We search 16 crystals of four elements for a mean nearest-neighbour distance of 2.59 Å within 0.03 Å, running PBE in SIESTA on one candidate after another.

Below, the table shows the mean atomic mass already available for all candidates.

```
candidate    structure  mean atomic mass (u)
Ti2SnPbO6          R-3                 51.76
TaNb2WSi4          R3m                 82.87
GaInBAs3          P3m1                 70.02
Ca2FeSbO6       P4/mmm                 35.38
HfTiW2O8            P1                 60.17
MgZnSiO4          C2/m                 25.97
Ca4BrClF6           Pm                 32.47
InAgTeS             C2                 95.59
Ti2TaPdSi4        Pmmm                 61.93
Hf2SiSnO8        I-4m2                 52.65
Al2CuPtRu2      P4/mmm                 85.79
LaCdCuPt         F-43m                127.49
KLiNb2O6            R3                 32.78
Sc4SeS2O3           C2                 37.09
Ti5NiPd2Si8         Pm                 45.97
FeCoNi2Si8          Cm                 38.07
```

The choice draws on earlier results for crystals of four elements: where the mean atomic mass is higher, the mean nearest-neighbour distance is mostly larger as well.

The search begins with TaNb2WSi4. Its mean nearest-neighbour distance comes out at 2.53 Å. The result falls short of the target. We move to a higher mean atomic mass and take Al2CuPtRu2 (85.79 u), which yields 2.59 Å. That result matches the target within the tolerance, and this crystal is the one the search looks for.